Among 14 crystals that contain gallium we look for a crystal whose minimum direct gap is 1.221 eV to within 0.100 eV. Each candidate is calculated separately with AM05, using Quantum ESPRESSO. The structures were not relaxed with the method used here but were obtained earlier with r2SCAN.

For all candidates the mean atomic mass is known in advance:

| candidate | mean atomic mass (u) |
|---|---|
| La2ScGaO6 (Fm-3m) | 48.8 |
| Al3Ga2As3P2 (R3m) | 50.7 |
| Ga2InN3 (R3) | 49.4 |
| Na3GaF6 (Fm-3m) | 25.3 |
| GaIn2SbP2 (Imm2) | 80.5 |
| AlGa2N3 (Immm) | 34.7 |
| Ga2BN3 (R3) | 32.0 |
| Y3Al3Ga2N8 (Pm) | 37.4 |
| GaGe2SbTe5 (Cm) | 108.3 |
| Sc2GaInO6 (R3) | 37.0 |
| Sc2AlGa2N5 (R3m) | 32.6 |
| GaInS3 (R32) | 56.1 |
| Hf2NbGaO8 (I-4) | 54.0 |
| InGaZnO4 (R3m) | 44.8 |

For crystals that contain gallium, earlier results suggest that a higher mean atomic mass usually comes with a smaller minimum direct gap, so the choice follows that trend.

First, Ga2InN3 is calculated, with a minimum direct gap of 0.784 eV. A candidate with a lower mean atomic mass should bring the value up. The next one is InGaZnO4, whose mean atomic mass is 44.8 u, and it gives 1.235 eV. This crystal is the one sought, and the search ends.